**Crystals of three elements screened by band gap**

Task: among 12 crystals of three elements, find one with a band gap of 4.771 eV, within 0.200 eV. The band gap is calculated one candidate at a time with HSE06 in VASP. Before these calculations, all structures had been relaxed with PBE. Each candidate comes with a known mean atomic mass, as follows:

```
candidate                  mean atomic mass (u)
ZrHfO4 (I4_1/a)                           55.62
Na4SiO4 (P-1)                             20.45
LaAlO3 (I4/mcm)                           42.78
KNiF3 (cubic perovskite)                  30.96
RbMgF3 (cubic perovskite)                 33.35
Y3GaN4 (P3m1)                             49.06
Zr3HfO8 (Immm)                            48.35
Zn3Te2Se (P3m1)                           88.39
K3As5O9 (P31m)                            37.41
AlSb2As3 (I-4m2)                          82.54
GeC2O6 (C2)                               21.41
RbTaO3 (cubic perovskite)                 62.88
```

For crystals of three elements, a higher mean atomic mass has mostly come with a smaller band gap in earlier results, and the choice uses this.

Starting with Zn3Te2Se gives 1.496 eV. Too low. A crystal with a lower mean atomic mass comes next: RbTaO3, at 62.88 u. It gives 3.313 eV. Linear estimate from the last two results: a mean atomic mass near 42.41 u. Of the remaining candidates, LaAlO3, at 42.78 u, comes nearest. Result: 4.955 eV. The search ends here, after three runs. This crystal is the one sought.